Among 12 crystals that contain niobium, I looked for one with a volume per atom of 19.6 Å³ within 0.4 Å³, calculating the volume per atom with PBEsol in VASP 6.6.1 for one candidate at a time.

For all candidates the mean atomic mass is available beforehand. I list it in the following table.

```
candidate	structure	mean atomic mass (u)
TiNb7N8	P2/m	51
Nb3Au2TeS6	P-62m	83
TiNbMoSi6	P2	45
TaNbRu2	Heusler	119
TiNbH4	P4/mmm	24
Sr3Nb2O8	R-3m	44
LiNbO2	P-3m1	33
Ba2TiNbS6	P-3m1	61
NbSnH4	R-3m	36
TaNbO5	Pmm2	51
ScNbGa2Sb2	Amm2	87
TiNb3O8	P2/m	38
```

Earlier results for crystals that contain niobium show that those with a higher mean atomic mass mostly have a larger volume per atom. I used this trend to guide the choice of candidates. I started the search with Sr3Nb2O8, whose volume per atom came out as 15.5 Å³. That is too low. Moving to a higher mean atomic mass, I calculated Nb3Au2TeS6, whose mean atomic mass is 83 u, and found 18.5 Å³. Drawing a straight line through the two most recent points, I expect the target at a mean atomic mass of roughly 97 u. I therefore calculated ScNbGa2Sb2, whose mean atomic mass of 87 u is the closest left, and obtained 19.4 Å³. This agrees with 19.6 Å³ within the tolerance, so no further candidates needed to be examined.